# Searching crystals that contain sulfur for a target density

Target: a density of 2.041 g/cm³ ± 0.200 g/cm³, sought among 11 crystals that contain sulfur. Each candidate is a separate PET-OMAD-S calculation in UPET 0.3.1.

Each candidate's mean atomic mass, known in advance, is as follows.

```
candidate          mean atomic mass (u)
BeHg2SeS2 (I-4m2)                 92.21
K2PdS2 (Immm)                     49.75
La4Se3S (Pm-3m)                  103.08
NaS (P-62m)                       27.52
Ba2NiPtS6 (P3m1)                  72.08
KHS (Pmc2_1)                      24.06
BePb3SeS3 (R3m)                  100.72
Pt3GeS4 (Pmmm)                    98.26
Mg4Se3S (Pm-3m)                   45.77
AsS (rock salt)                   53.49
Hg3SeS2 (Cm)                     124.14
```

Earlier work on crystals that contain sulfur suggests that their mean atomic masses and densities mostly rise together, a higher mean atomic mass going with a higher density. That guided the selection here.

First candidate: Hg3SeS2, 7.795 g/cm³.

Too high. Moving to a lower mean atomic mass, the search takes Mg4Se3S, at 45.77 u, which returns 3.893 g/cm³.

The value is above the target, so KHS is chosen for its lower mean atomic mass of 24.06 u. Its result is 1.315 g/cm³.

Taking the last two results as points on a straight line places the target at a mean atomic mass near 30.17 u. With 27.52 u, NaS is the nearest remaining candidate. It gives 2.063 g/cm³.

This crystal meets the target within the tolerance, and the search finished after four runs.